I searched for the biaxial strain in the (001) plane at which the mean nearest-neighbour distance of Fe2GeS4 (spinel) is 2.2575 Å, give or take 0.0008 Å, using PBEsol in GPAW. Keep in mind that the calculations can only be done at -1.6, -0.8, 0, +0.8 and +1.6 %.

I started at 0 %, which gave 2.2650 Å.

With the current value too high, and given that stretching a crystal usually moves its atoms apart, the sensible next step was −0.8 %. It produced 2.2571 Å.

Since that falls inside the tolerance, no further runs were needed. In total it took two runs.

Exactly 2.2575 Å should lie at about −0.759 %, interpolating between the runs.